## The biaxial strain in the (111) plane required for a chosen mean nearest-neighbour distance in ZnS (zinc blende)

In this exercise, the biaxial strain in the (111) plane is varied until the mean nearest-neighbour distance of ZnS (zinc blende) equals 2.293 Å within 0.001 Å. The values are calculated with LDA using CP2K 2026.2. The search is restricted to the settings at which runs can be performed, namely -1, -0.5, 0, +0.5 and +1 %.

A first calculation at 0 % gives a value of 2.299 Å.
We know from physics that stretching a crystal usually moves its atoms apart. With the present value too high, the appropriate next setting is -0.5 %, and the calculation there gives 2.293 Å.
The result is within the tolerance, so the target of 2.293 Å is met and no further runs are needed.